Which of the crystals of space group R-3m that contain arsenic has the wanted shear modulus

Problem: which of 11 crystals of space group R-3m that contain arsenic has a shear modulus of 15 GPa, within 1 GPa? I calculate the shear modulus with PET-MAD-S 1.6 in UPET, one candidate at a time. Here is the mean nearest-neighbour distance of each candidate as known from earlier calculations.

```
candidate,mean nearest-neighbour distance (Å)
K4HgAs2,2.99
MgAl2As2,2.57
K4AsF,2.87
K4CdAs2,2.99
MgGa2As2,2.54
MgSn2As2,2.78
LiSn2As2,2.72
MgIn2As2,2.72
CdSn2As2,2.79
Pd3Pb2As,2.74
K4ZnAs2,2.90
```

I choose using a trend from earlier results for crystals of space group R-3m that contain arsenic: where the mean nearest-neighbour distance is larger, the shear modulus is mostly lower. For MgAl2As2, my first candidate, I obtain 34 GPa. Too high. I move to a larger mean nearest-neighbour distance and choose K4AsF (2.87 Å), which gives 7 GPa. A linear estimate from the last two results gives a mean nearest-neighbour distance of about 2.78 Å. The closest remaining candidate is MgSn2As2 (2.78 Å), which yields 26 GPa. The straight line through the last two results crosses the target at a mean nearest-neighbour distance of about 2.83 Å. I therefore calculate CdSn2As2 (2.79 Å), which gives 15 GPa. This crystal meets the requirement, and the search ends.